## Tuning the density of TaSe2 (CdI2 type) by share of Se replaced by S

For TaSe2 (CdI2 type), the question is which share of Se replaced by S gives a density of 7.745 g/cm³ within 0.080 g/cm³. Each run is a PBE+D3(BJ) calculation in VASP 6.6.1. The entries for this crystal cover 0, 25, 50, 75 and 100 % and no other settings.

The first run, at 100 %, gives 7.317 g/cm³. A value below the target at the end of the range leaves only one direction open. The run with 75 % comes next and gives 7.762 g/cm³. With this run the target of 7.745 g/cm³ is reached within the tolerance, after two runs in all. By interpolation between runs, 7.745 g/cm³ corresponds to roughly 76.0 %.